CsPbBr3 (cubic perovskite): finding the strain along [110] under uniaxial stress that gives the wanted volume per atom

At which strain along [110] under uniaxial stress does the volume per atom of CsPbBr3 (cubic perovskite) come to 40.780 Å³, within 0.010 Å³? We run PBEsol calculations in VASP to find out. We restrict the search to -1, 0, +1 and +2 %, since the setup allows runs at these settings only.

The first result is 40.694 Å³, at 0 %. The last run leaves the value too low. It is known that stretching a crystal usually gives it more volume. Accordingly, the next run takes +1 %, giving 40.779 Å³. This lies within the tolerance, and the search closes after two runs.